I want the biaxial strain in the (11-20) plane at which In2AsN (R3m) has a mean nearest-neighbour distance of 2.327 Å, to within 0.002 Å. To find it, I run PBE calculations in VASP 6.6.1. The settings available to me are -3, -1.5, 0, +1.5 and +3 %, and nothing in between.

At 0 % I obtain 2.322 Å. With the value too low, I use the fact that stretching a crystal usually moves its atoms apart and pick +1.5 % next. This gives 2.330 Å. The results for 0 % and +1.5 % lie on either side of the target of 2.327 Å, and there is no setting between them. Neither is within the tolerance. The closer one is +1.5 %, with 2.330 Å. By linear interpolation the target corresponds to about +0.9 %.